We want the volume per atom of La2CuO4 (I4/mmm) to be 14.03 Å³, within 0.01 Å³. The question is which strain along [110] under uniaxial stress gives this. Calculations with PBEsol in Quantum ESPRESSO answer it. Calculations are available only at 0, +1.2, +2.4 and +3.6 %.

At +3.6 %, the first calculation gives 14.29 Å³.

We have a value that is too high. It is known that stretching a crystal usually gives it more volume. This points to +2.4 % as the next setting. That run gives 14.21 Å³.

A linear estimate from the last two runs gives about -0.3 %. The nearest available setting is 0 %. There we get 14.03 Å³.

The result lies within the tolerance. We are done after three runs.

Here are the runs from this exercise, listed in the order they were made.

| strain (%) | volume per atom (Å³) |
|---|---|
| 3.6 | 14.29 |
| 2.4 | 14.21 |
| 0 | 14.03 |